## Adjusting strain along [111] under uniaxial stress to reach a target minimum direct gap for SrTiO3 (cubic perovskite)

The aim is to find the strain along [111] under uniaxial stress at which the minimum direct gap of SrTiO3 (cubic perovskite) reaches 2.02 eV, within 0.01 eV. This is determined with PBE calculations in VASP 6.6.1. Runs are available at 0, +0.8, +1.6 and +2.4 % and at no intermediate or further settings.

The first calculation is done at +1.6 % and gives 2.06 eV. The result is too high. A second run at +0.8 % is needed to see the direction of the change and gives 2.09 eV. A linear estimate based on the last two runs gives +2.67 %. This is rounded to the nearest available setting, +2.4 %, which gives 2.02 eV. This is sufficiently close to the target of 2.02 eV, so the search ends after three runs.